Tuning CdO (zinc blende) to a chosen transverse speed of sound by varying the share of Cd replaced by Zn

Using SIESTA 5.4.2 with WC, we search for the share of Cd replaced by Zn at which CdO (zinc blende) has a transverse speed of sound of 1.65 km/s, to within 0.03 km/s. Runs can be done at 0, 25, 50, 75 and 100 %, but not at any setting in between or beyond.

Our starting point is 50 %, which gives 1.77 km/s.
That is too high, and one run does not show which way to go, so a second run is made at 25 %. It gives 1.65 km/s.
This result is close enough, so no further runs are needed.